## Finding the share of In replaced by Al that gives GaIn3Se4 (single layer) a target lattice parameter b

This search looks for the share of In replaced by Al at which GaIn3Se4 (single layer) reaches a lattice parameter b of 6.96 Å, within 0.02 Å. I ran the calculations with PBE in GPAW 26.7.0. My runs are restricted to a fixed set of settings, namely 0, 33.3, 66.7, 83.3 and 100 %.

At 33.3 %, the first result was 6.79 Å.

With the value too low and only one run done, I chose 0 % as a probe. It gave 6.95 Å. The result lies within the tolerance of the target, so no further runs are needed.